Finding the strain along [100] under uniaxial stress at which Fe2Co2BC (Pm) reaches a target density

Calculations with PET-OMat-S in UPET 0.3.1 were used to determine the strain along [100] under uniaxial stress at which Fe2Co2BC (Pm) attains a density of 7.318 g/cm³, within 0.004 g/cm³. Only the settings -3, -1.5, 0, +1.5 and +3 % are accessible in the present set of runs.

A first calculation at 0 % results in 7.297 g/cm³. At this stage the result was too low. It is known that stretching a crystal usually lowers its density, so -1.5 % was chosen next, giving 7.318 g/cm³. The result agrees with the target of 7.318 g/cm³ within the tolerance, so the search stopped here.